Selecting among crystals that contain boron by mean nearest-neighbour distance

Among 14 crystals that contain boron, we want the one whose mean nearest-neighbour distance lies within 0.020 Å of 2.008 Å. We calculate the mean nearest-neighbour distance for one candidate at a time with r2SCAN+D3(BJ), using VASP.

We already have the mean atomic mass for all candidates, as listed here.

```
candidate  structure  mean atomic mass (u)
AlBP2           P3m1                  24.9
InB5P2N4        Amm2                  23.9
AlB3P2N2        P3m1                  18.7
InB7P8          Pmm2                  27.4
InB3As2N2       Imm2                  40.6
B6PN5          P-6m2                  13.8
GaB5P2N4        Amm2                  20.1
ScB7P8          Pmm2                  23.0
YAl2B3N6       P-6m2                  21.6
InB5N6         P-6m2                  21.1
GaBSbN         P-6m2                  54.1
AlIn2B3N6       P3m1                  31.1
InB2N3         P-6m2                  29.7
BAs             R-3m                  42.9
```

Among crystals that contain boron, a higher mean atomic mass has mostly gone with a larger mean nearest-neighbour distance in earlier results, and this guides which candidate to try next.

1. The first candidate is InB7P8, and its mean nearest-neighbour distance comes out at 1.878 Å.
2. That is below the target, so the next candidate should have a higher mean atomic mass: InB3As2N2, whose mean atomic mass is 40.6 u. It gives 1.775 Å.
3. The rule of thumb failed for InB3As2N2, whose result moved away from the target. Mean atomic mass is only part of the picture, and the search goes on. Since the value is too low, the next choice is GaBSbN, whose mean atomic mass of 54.1 u is higher. It yields 2.015 Å.

That meets the requirement, and this crystal is the one the search was after. The search took three runs.